The task is to find the biaxial strain in the (001) plane at which Cr3Si (Pm-3n) has a mean nearest-neighbour distance of 2.308 Å, to within 0.001 Å. The calculations use PBEsol in GPAW 26.7.0. The available settings are 0, +1, +2 and +3 %, and no others can be used for a run.

The starting run at +2 % comes out at 2.314 Å.
At this point the value is too high. Recall that stretching a crystal usually moves its atoms apart. Following this, we move to +1 %, which gives 2.308 Å.
That is within the tolerance, and the search ends here.